**Tuning the Fermi velocity of ZrHfN2 (R-3m) by biaxial strain in the (0001) plane**

Using VASP with r2SCAN, we search for the biaxial strain in the (0001) plane giving ZrHfN2 (R-3m) a Fermi velocity of 8.73 ×10⁵ m/s, within 0.01 ×10⁵ m/s. Structural relaxation was done separately, with PBEsol. We can run at -2.25, -1.5, -0.75 and 0 % only.

Starting at −2.25 %, the calculation yields 8.52 ×10⁵ m/s. Because the first run already sat at one end of the range and came out too low, the search can only move to one side. With −1.5 %, the result is 8.61 ×10⁵ m/s. From a straight line through the two latest results, the target should lie near −0.50 %. The closest setting, −0.75 %, gives 8.73 ×10⁵ m/s. That is close enough to the target of 8.73 ×10⁵ m/s, and the search stops here.